**Reaching a target lattice parameter c in Zn5CdO6 (P3m1) by adjusting the share of O replaced by S**

Using LDA in CP2K 2026.2, we look for the share of O replaced by S that brings the lattice parameter c of Zn5CdO6 (P3m1) to 18.440 Å, with a tolerance of 0.100 Å. The available settings are limited to 0, 33.3, 50, 83.3 and 100 %.

At 50 %, the first calculation yields 17.359 Å. The result falls short of the target, but one point alone gives no direction. A second run at 100 % yields 18.867 Å. Drawing a straight line through the last two results, we expect the target near 86 %. We take the closest available setting, 83.3 %, and get 18.376 Å. The result falls within the tolerance, so the search is finished after three runs.